Exercise: at which biaxial strain in the (001) plane does the in-plane stress of CrOsO6 (P4/mbm) reach -1.313 GPa, within 0.300 GPa? We answer this with calculations using PBEsol in VASP 6.6.1. Only the following settings can be computed: -1, -0.5, +0.5 and +1 %.

The first run is at +1 %. It gives 2.701 GPa. The value so far is too high. We know that more stretching needs more tensile stress. So the next setting is -0.5 %, on the side this points to. It gives -1.346 GPa.

This is within the tolerance, so the search ends. Between the runs, interpolation puts the exact value of -1.313 GPa at about -0.488 %.